# Finding the strain along [001] under uniaxial stress at which Ag (fcc) reaches a target uniaxial stress

The goal is a uniaxial stress of -0.8 GPa for Ag (fcc), within 0.1 GPa, by adjusting the strain along [001] under uniaxial stress. The runs below were done with EAM in LAMMPS. Only the following settings can be run: -2, -1, +1 and +2 %.

A first run at +2 % comes out at 1.2 GPa. So far the result is too high, and because more stretching needs more tensile stress, the search moves to -1 %. That run gives -0.5 GPa. That moved in the right direction but not far enough. Going further, to -2 %, gives -1.0 GPa. The neighbouring settings -2 % and -1 % give results on either side of -0.8 GPa, but both miss the tolerance, and there is nothing in between to try. The better of the two is -2 %, with -1.0 GPa. Linear interpolation between them suggests the target would be reached at about -1.6 %.